Screening of crystals that contain calcium for a chosen value of the effective electron mass

Using VASP at the r2SCAN level, I search 9 crystals that contain calcium for an effective electron mass of 0.34 mₑ, with a tolerance of 0.02 mₑ, calculating one candidate at a time. For the crystal structures, I relied on a prior relaxation performed with PBEsol. From earlier calculations, I have the following values of band gap for the candidates.

```
candidate           band gap (eV)
CaZn2As2 (P-3m1)            0.913
CaTe (rock salt)            1.839
BaCaTi2O6 (Amm2)            2.541
Ca2TiSnO6 (Amm2)            3.194
CaLiAgS2 (I-4m2)            1.202
Ca2HfSnO6 (Pmm2)            3.951
CaCdO2 (P-4m2)              1.771
CaScPbBiO6 (F-43m)          2.705
BaCaHf2O6 (P4/mmm)          4.214
```

Since earlier results for crystals that contain calcium mostly pair a larger band gap with a larger effective electron mass, I use the band gap to pick which candidate to try.

I begin with CaZn2As2 and find an effective electron mass of 0.20 mₑ. The result falls short of the target. I therefore choose CaCdO2, whose band gap is larger at 1.771 eV, and obtain 0.33 mₑ. This crystal is the one sought, as its value is close enough to 0.34 mₑ to meet the tolerance.